Task: pick out, from 14 crystals that contain niobium, one with a formation energy of -2.56 eV/atom (within 0.10 eV/atom). The formation energy comes from r2SCAN runs in VASP, one crystal per run. The table below gives the known mean atomic mass of each candidate.

| candidate | structure | mean atomic mass (u) |
|---|---|---|
| TiNbW2O8 | Pmmm | 53.0 |
| TaNbSi4 | P2 | 64.4 |
| NbV5C3 | P31m | 42.6 |
| TaNbCN | P4/mmm | 75.0 |
| NbWSiGe | Pmm2 | 94.4 |
| Ta5NbN6 | P-62m | 90.1 |
| HfNb2N3 | P2/m | 67.7 |
| Ti2NbAl6 | C222 | 38.9 |
| BaLiTiNbO6 | F-43m | 38.1 |
| Sc2TaNbO8 | I-4 | 41.0 |
| YMg2NbO6 | Cc | 32.6 |
| ZrNbW2Si4 | Pm | 83.0 |
| NbPtIrW5 | Pmm2 | 174.9 |
| TaNb2N3 | I4/mmm | 68.1 |

Earlier work on crystals that contain niobium helps here. In those crystals, the formation energy mostly rises as the mean atomic mass rises. So we pick candidates accordingly.

1. We begin with BaLiTiNbO6. It gives -3.05 eV/atom.
2. A higher mean atomic mass should bring the value up. So we try TiNbW2O8, at 53.0 u. The result is -2.49 eV/atom.

That is the crystal we wanted. It took two runs.